We want the isotropic strain at which TiB2 (P6/mmm) has a pressure of 12 GPa, give or take 1 GPa. I used PBEsol in the unnamed code to find it. I can only run it at -1.32, -1.04, -0.86, +2.66 and +4.99 %.

At -1.04 %, the first result is 9 GPa.

Right now the value is too low. Since compressing the lattice raises the pressure, I moved to -1.32 %. The value there is 12 GPa.

This hits the target: -1.32 % gives 12 GPa.